To find which of 13 crystals of space group F-43m reaches a maximum zone-centre phonon frequency without LO shift of 491 cm⁻¹ within 10 cm⁻¹, the candidates are calculated in turn with PET-OMat-S in UPET 0.3.1. The following table gives the mean atomic mass of every candidate, which is known in advance.

```
candidate  mean atomic mass (u)
ZnCo4NiS8                 44.02
Cr4GeS8                   41.31
LiMgHgPd                  84.56
ZrAg5                    105.10
ZrInFeCo                  80.21
Cr4AlS8                   37.80
ErNi4Re                   98.04
CoRe2Si                  114.86
CoCuAgSn                  87.26
AlNiAg2                   75.35
TiNbCo4                   62.75
MnAlNiSn                  64.83
MnGaCuPt                  95.82
```

Among crystals of space group F-43m, a higher mean atomic mass has mostly gone with a lower maximum zone-centre phonon frequency without LO shift in earlier results. This trend guides the choice of candidates.

The first calculation is for CoCuAgSn. Its maximum zone-centre phonon frequency without LO shift comes out as 174 cm⁻¹. The result is below the target. The search therefore moves to a crystal with a lower mean atomic mass, Cr4GeS8 (41.31 u), which gives 485 cm⁻¹. With this result inside the tolerance, the crystal is identified, and the workflow stops after two runs.